### Identifying a crystal with a given band gap among crystals of three elements

We search 11 crystals of three elements for one with a band gap of 2.4 eV to within 0.1 eV. Candidates are calculated one after another using PBE in PySCF 2.15.1. Prior to these calculations, the structures were relaxed with PBEsol. The mean atomic mass of each candidate is already known and is listed below.

```
candidate,structure,mean atomic mass (u)
Sn2SeS,P2_1/m,87.1
WMoB4,P-6m2,53.8
LuYO3,P3m1,62.4
WSiC2,P6_3mc,59.0
LiNbO3,Amm2,29.6
GeSn2Pb5,P3m1,168.3
CsK3Se6,Cm,72.4
Li2P2C,I4/mmm,17.6
Ta3Si5Ge,C2,84.0
GeSn2C,P3m1,80.5
Al2GaP3,P3m1,36.1
```

Earlier results for crystals of three elements show that those with a higher mean atomic mass mostly have a smaller band gap. This tendency guides the choice among the candidates.

A first calculation for Sn2SeS yields 0.5 eV.

Because this is too low, the search moves to LiNbO3, a crystal with a lower mean atomic mass of 29.6 u. Its result is 2.4 eV.

This value agrees with the target of 2.4 eV within the tolerance, so this crystal is the one looked for.